We look for the share of W replaced by Re that gives NbVW2 (P2/m) a density of states near the Fermi level of 0.74 states/eV per atom, within 0.01 states/eV per atom. Each run is a PBE calculation in the unnamed code. The available settings are 0, 6.25, 12.5 and 25 %. No other values can be used.

The search starts at 12.5 %, with a result of 0.71 states/eV per atom. The result is below the target. To find the direction, we run at 0 %. This gives 0.79 states/eV per atom. A straight line through the last two runs reaches the target at about 7.8 %. The nearest available setting is 6.25 %. It gives 0.74 states/eV per atom. The result is within the tolerance. The search is done.